**Screening films with (11-20) faces for a target surface energy**

We search 10 films with (11-20) faces for one with a surface energy of 1.4 J/m² (to within 0.1 J/m²), calculating candidates one by one with r2SCAN+rVV10 in the unnamed plane-wave code.

For each candidate, the mean nearest-neighbour distance is already known from earlier calculations:

```
candidate           crystal structure    film  mean nearest-neighbour distance (Å)
K2PtC2(11-20)                   P-3m1  10.4 Å                               2.0234
Cs2TiBr3Cl3(11-20)                R3m  11.1 Å                               2.6740
LaY3O6(11-20)                    P3m1   3.7 Å                               2.1412
CaClF(11-20)                 P6_3/mmc   5.9 Å                               2.3741
NbN(11-20)                    WC type   8.8 Å                               2.1528
TaWC(11-20)                      P3m1   9.2 Å                               2.1074
NaCoO2(11-20)                    R-3m  10.1 Å                               1.9783
MgZn3O4(11-20)                   P3m1   4.9 Å                               1.8952
Al4SbAsP2(11-20)                  R3m  10.0 Å                               2.3928
ZnTe(11-20)                    P6_422  11.4 Å                               2.6121
```

Since earlier results for films with (11-20) faces mostly pair a larger mean nearest-neighbour distance with a lower surface energy, we choose candidates accordingly.

We start with TaWC(11-20), which gives 4.0 J/m². To bring the value down, the search moves to a larger mean nearest-neighbour distance and takes ZnTe(11-20) (2.6121 Å), which gives 0.5 J/m². The last two results point, on a straight line, to a mean nearest-neighbour distance of about 2.4823 Å. The nearest remaining crystal is Al4SbAsP2(11-20), with 2.3928 Å, giving 0.9 J/m². By a linear estimate the target lies at a mean nearest-neighbour distance of about 2.1187 Å. LaY3O6(11-20) (2.1412 Å) is the nearest candidate left and gives 1.4 J/m². This crystal fits the search, and no further candidates need to be checked.